At which biaxial strain in the (0001) plane does the volume per atom of Ti4C3N (R-3m) reach 10.000 Å³, within 0.020 Å³? CHGNet 0.3.0 calculations in the chgnet package answer this. The entries for this crystal cover -3, -2, -1 and 0 % and no other settings.

First run: 0 %, giving 10.040 Å³. So far the value is too high. It is known that stretching a crystal usually gives it more volume. Accordingly -1 % is tried next and yields 9.946 Å³. Between the neighbouring settings -1 % and 0 %, the result crosses the target of 10.000 Å³, but both values miss the tolerance. Closest is 0 %, giving 10.040 Å³. A straight line through the two results meets the target at roughly -0.4 %.